Which of 11 crystals that contain niobium has a Young's modulus of 133.1 GPa, within 7.0 GPa? I calculate the Young's modulus one candidate at a time with MACE-MPA-0 in MACE. Earlier calculations supply the following volumes per atom for the candidates.

```
candidate  structure  volume per atom (Å³)
Nb2CuSi2        Immm                14.319
Nb2SeS         P-6m2                16.619
TaNbAsP       Pmn2_1                16.490
Nb5Mo3        P4/mmm                17.159
TiNbN2         Fd-3m                10.188
TiNbSiC       P4/mmm                13.478
TiNbN2          P321                10.965
Ta2NbRuO8       Cmmm                11.828
NbO2        P4_2/mnm                12.227
Ti4Nb2CN5      P-3m1                10.035
NbCr2Si6        C222                12.951
```

Within crystals that contain niobium, earlier results link a larger volume per atom to a lower Young's modulus in most cases. I let this steer the search.

Starting with Nb2SeS, I obtain 220.5 GPa.

That is too high, so I turn to a crystal with a larger volume per atom: Nb5Mo3, at 17.159 Å³. It gives 131.9 GPa.

It matches the target of 133.1 GPa, and I stop after two runs.